### Crystals that contain zinc: search for a set transverse speed of sound

Which of 12 crystals that contain zinc had a transverse speed of sound of 3.038 km/s, to within 0.070 km/s, was determined by calculating one candidate at a time with SevenNet-0 in SevenNet 0.13.0.

The table below gave the known mean atomic mass of each candidate.

```
candidate	mean atomic mass (u)
ZnAl4CdO8 (F-43m)	29.6
Ca2ZnCl2O2 (I4/mmm)	35.5
Zn2AlCuTe4 (Ama2)	91.5
ZnAg2SiS4 (I-42m)	54.7
ZnNiAg (P-62m)	77.3
MgZn2 (cubic Laves)	51.7
HfZnO3 (R-3)	58.4
Ca3ZnS4 (Pm-3m)	39.2
Na2Zn (I4/mcm)	37.1
ZnCd6Hg3Te8Se2 (C2)	126.0
ZnGeO3 (R-3)	37.2
Zn2Be2SeS3 (P3m1)	40.5
```

Earlier results for crystals that contain zinc had shown that those with a higher mean atomic mass mostly had a lower transverse speed of sound. This guided the choice of candidates.

The first candidate was Na2Zn, with a transverse speed of sound of 1.851 km/s.

The result fell short of the target, and ZnAl4CdO8, whose mean atomic mass was 29.6 u, was chosen for its lower mean atomic mass. It gave 3.765 km/s.

A linear estimate through the last two results suggested a mean atomic mass near 32.4 u. The nearest remaining candidate, Ca2ZnCl2O2 at 35.5 u, yielded 3.005 km/s.

This crystal was the one sought, and no further candidates were examined.